### Screening crystals that contain boron for a wanted density

The task is to pick, from 13 crystals that contain boron, a crystal whose density is 3.499 g/cm³, within 0.100 g/cm³. The density is computed with SCAN in VASP, one candidate after another. The table below lists the mean atomic mass of each candidate, which is known in advance.

```
candidate,structure,mean atomic mass (u)
ScB3N4,P-43m,16.7
AlBN2,R3m,16.5
AlBPN,P3m1,20.7
B4PN3,P-43m,14.5
InBN2,P-6m2,38.4
GaBP2,P-4m2,35.6
AlBAs2,R3m,46.9
Al3BSb4,P-4m2,72.3
TaB2,P6/mmm,67.5
AlBAsN,R3m,31.7
BP,zinc blende,20.9
GaB3P4,P-43m,28.3
Al2BAsP2,I-4m2,33.6
```

To choose the next candidate, it helps that for crystals that contain boron a higher mean atomic mass has mostly gone with a higher density in earlier results.

I started with InBN2, whose density comes out as 5.502 g/cm³. Too high, so the next choice is BP, whose mean atomic mass is lower at 20.9 u. The result is 2.999 g/cm³. This is too low. Going to a higher mean atomic mass leads to GaB3P4, at 28.3 u, which gives 3.459 g/cm³. So this is the one, and the search ends after three runs.